At which biaxial strain in the (0001) plane does the in-plane stress of SiP2O7 (P6_3/m) come to −3.14 GPa, within 0.30 GPa? We settle this by calculations with MACE-MPA-0 in MACE. Calculations are available only at the following settings: -2, -1, +1 and +2 %.

Starting at −1 %, the result is −1.49 GPa. With the result too high, we can rely on a simple physical fact: more stretching needs more tensile stress. The setting that this suggests next is −2 %, and it gives −3.13 GPa. With that, the target is met within the tolerance, and the search ends.